This section finds the strain along [11-20] under uniaxial stress at which HfSe2 (CdI2 type) has a volume per atom of 24.13 Å³, within 0.01 Å³. The runs use PBE+D3(BJ) in VASP. Values can be obtained at -1.5, -1, -0.5 and 0 %, but not in between.

A first run is made at 0 %. The result is 24.21 Å³. The result so far is too high. Since stretching a crystal usually gives it more volume, the next setting is −0.5 %. It gives 24.13 Å³. The result is close enough to the target. The search took two runs.